## Finding the strain along [110] under uniaxial stress that gives ZnSe (zinc blende) a chosen minimum direct gap

My aim was to find the strain along [110] under uniaxial stress for which the minimum direct gap of ZnSe (zinc blende) comes to 2.220 eV with an accuracy of 0.010 eV. I did this with HSEsol in VASP. Before these calculations, I had relaxed the crystal structures with r2SCAN. Only 0, +1.5, +3 and +4.5 % could be used as settings in my runs.

At 0 %, where I began, the value came out as 2.283 eV.

Since I had started at one end of the range and the result was too high, I could only move in one direction. I chose +1.5 % next, and it gave 2.213 eV.

Since this lies within the tolerance, I took it as the final result and stopped.

Between the runs, the value should pass exactly 2.220 eV at about +1.35 %, according to an interpolation.